Which pressure gives Ga3AlN4 (Pm) a volume per atom of 10.60 Å³, within 0.05 Å³? Calculations with PBEsol in VASP settle this. Only 0, 5, 10, 15 and 20 GPa are available as settings for the runs.

At 0 GPa, the first calculation yields 11.14 Å³.

So far the result is too high. We know that pressure lowers the volume per atom, so the next run uses 5 GPa and gives 10.87 Å³.

From the last two runs, a linear estimate gives about 10.0 GPa. The nearest setting we can use is 10 GPa, and it gives 10.62 Å³.

That is close enough to the target of 10.60 Å³, and the search ends.